Locating a prescribed ionisation energy within films that contain titanium

This search runs through 11 films that contain titanium one at a time, calculating the ionisation energy with LDA in CP2K, until one gives 7.925 eV within 0.200 eV. The geometries had been relaxed with PBEsol before the present calculations.

The table lists the band gap of every candidate, taken from earlier calculations.

```
candidate,crystal structure,film,band gap (eV)
TiAlN2(11-20),P3m1,6.3 Å,0.37
KTi2AlO6(110),Amm2,4.3 Å,3.15
TiGeO4(010),Cmmm,6.4 Å,1.63
Ti2N2O(010),Cmc2_1,6.0 Å,2.14
Rb2TiCl6(111),Fm-3m,22.8 Å,2.04
TiO2(100),P4_2/mnm,11.5 Å,1.97
ZrTiO4(010),Pc,5.0 Å,3.18
ZrTiPb2O6(010),Amm2,4.0 Å,1.23
KTiPBr(11-20),R3m,3.8 Å,0.15
TiSiN2O(010),Cc,8.7 Å,1.72
KLaTi2O6(100),I-42m,10.9 Å,2.35
```

Previous results on films that contain titanium indicate that the ionisation energy is mostly higher when the band gap is larger. This trend directs the search. Run 1: KTi2AlO6(110), with an ionisation energy of 6.566 eV. This is too low, so the next candidate has a larger band gap: ZrTiO4(010), with 3.18 eV. It gives 8.052 eV. The crystal meets the criterion, so no further candidate is needed. Total: two runs.